We ask which of 12 crystals that contain silicon has a Debye temperature of 291.31 K, within 10.00 K. The Debye temperature is calculated with PET-OMat-S in UPET 0.3.1, one candidate at a time. Each candidate's mean atomic mass, known beforehand, appears in the table below.

| candidate | mean atomic mass (u) |
|---|---|
| Ti3Nb3SiGe2 (P-62m) | 66 |
| Ti2Ta2Si3Ge (Pmm2) | 77 |
| Si3GeSnC (Cm) | 48 |
| Co2Ni2SiGe (Pm) | 56 |
| Si4Ge3Pb2C3 (Cm) | 65 |
| Ta2NbVSi2 (P3m1) | 94 |
| ZrTi3Si2Ge2 (Pm) | 55 |
| VSi3C4 (P3m1) | 23 |
| TiTaSi2 (Immm) | 71 |
| Ni3RuSi8 (C2/m) | 42 |
| TiSiS4 (I4_1/amd) | 34 |
| Ti2V2Si4As3P (I4mm) | 47 |

Within crystals that contain silicon, earlier results link a higher mean atomic mass to a lower Debye temperature in most cases, which offers a guide for the search.

1. The search starts with TiTaSi2, whose Debye temperature is found to be 401.31 K.
2. Since the value is too high, we move to a crystal with a higher mean atomic mass, namely Ti2Ta2Si3Ge at 77 u. Its result is 355.17 K.
3. As the value is too high, the next candidate should have a higher mean atomic mass. For Ta2NbVSi2, with 94 u, the calculation gives 260.98 K.

After three runs, the search closes without finding the crystal it was looking for. Judging from the results and the guiding rule, that crystal should have a mean atomic mass somewhere between 77 u and 94 u, yet no remaining candidate lies in this interval. The nearest value obtained was 260.98 K, for Ta2NbVSi2.